# Finding the pressure that gives AlB3N4 (Imm2) a target volume per atom

Target: a volume per atom of 9.360 Å³ for AlB3N4 (Imm2), within 0.060 Å³. The pressure is varied in PBE+D3(BJ) runs with VASP. Runs are possible only at 0, 2, 4 and 6 GPa.

At 2 GPa, the first run gives 9.718 Å³.

Because pressure lowers the volume per atom, a value that is too high points to 6 GPa as the next setting. It gives 9.078 Å³.

The linear estimate from the last two runs is about 4.2 GPa, so the next run is at 4 GPa, the nearest setting: 9.354 Å³.

With this result inside the tolerance, the search is complete.